## Finding the strain along [100] under uniaxial stress at which Pb4TeSeS2 (C2/m) reaches a target band gap

To find the strain along [100] under uniaxial stress that brings the band gap of Pb4TeSeS2 (C2/m) to 0.33 eV (tolerance 0.01 eV), we ran a series of SCAN calculations in VASP. For the geometries, we relied on an earlier relaxation with PBEsol. Only the settings 0, +1.2, +2.4 and +3.6 % are accessible in the present set of runs.

Our initial setting of 0 % gives 0.62 eV.

+1.2 % was tried next, because the first run, made at the end of the range of settings, gave a value that was too high and left candidates on one side only. It gave 0.52 eV.

A straight line through the last two runs reaches the target at about +3.5 %. The nearest available setting, +3.6 %, gives 0.33 eV.

This lies within the tolerance, and the search for 0.33 eV ended after three runs.